We seek the strain along [100] under uniaxial stress at which the volume per atom of Ga2Ni3Sn2 (Cm) comes to 16.405 Å³, within 0.010 Å³. Each run is a calculation with MACE-MPA-0 in MACE 0.3.16. Only the settings -1, 0, +1 and +2 % can be computed.

At 0 %, the calculation yields 16.473 Å³.

The value so far is too high. It is known that stretching a crystal usually gives it more volume. The next setting is therefore -1 %, on the side this points to. It gives 16.412 Å³.

This meets the target of 16.405 Å³ within the tolerance. The search stops after two runs.